So, for BaSrRu2O6 (Imm2): which pressure brings its density of states near the Fermi level to 0.54 states/eV per atom, to within 0.01 states/eV per atom? We'll work it out with PBEsol, using VASP. We can only run it at 0, 5, 10 and 20 GPa, so those are the settings to pick from.

We start at 0 GPa and get 0.49 states/eV per atom. Here the first run already used the outermost setting and landed too low. With only one side left to try, we take 10 GPa, and the result is 0.54 states/eV per atom. That's within the tolerance of the target, so we can stop here.